We searched for the biaxial strain in the (0001) plane that gave PdTe (NiAs type) a strain normal to the plane of 0.7 %, within 0.2 %. The calculations used PBEsol in the unnamed code. The available settings were -1.5, -0.75, +0.75 and +1.5 %. No others could be used.

The first run was at +1.5 %. It gave -1.4 %. A crystal that is stretched in a plane usually gets thinner across it. The value so far was too low, so this fixed the side to search. We ran -0.75 % and obtained 0.8 %. This was within the tolerance. The search stopped.